Target: a minimum direct gap of 4.6 eV, tolerance 0.2 eV, among 14 crystals that contain zinc. The calculations use r2SCAN+D3(BJ) in the unnamed plane-wave code and treat one candidate at a time. Earlier calculations supply the volumes per atom listed here for all candidates.

```
candidate,structure,volume per atom (Å³)
ZnCdCl4,C2/m,22.91
ZnGe2H6,P2_1/c,13.24
ZnS,P6_3mc,19.28
ZnSi2H6,P2_1/c,12.65
Zn2SiGeSb4,I-4,27.49
Zn3TeS2,I-4m2,21.98
MgZn3S4,P3m1,20.01
Zn5CdTe5O,P3m1,26.30
ZnH6C2,P2_1/c,9.26
TiZnF6,R-3,12.42
ZnGeP2,I-42d,19.60
Zn3CdSe4,P-43m,23.77
ZnSn3O4,Pmm2,17.03
ZnSn3O4,I4mm,16.71
```

For crystals that contain zinc, earlier results link a larger volume per atom to a smaller minimum direct gap in most cases. The search uses this to pick candidates.

1. The candidate Zn2SiGeSb4 goes first and gives 0.6 eV.
2. The result stays under the target. The next candidate, TiZnF6, has a smaller volume per atom (12.42 Å³) and gives 4.6 eV.

This crystal meets the target of 4.6 eV. The search ends after two runs.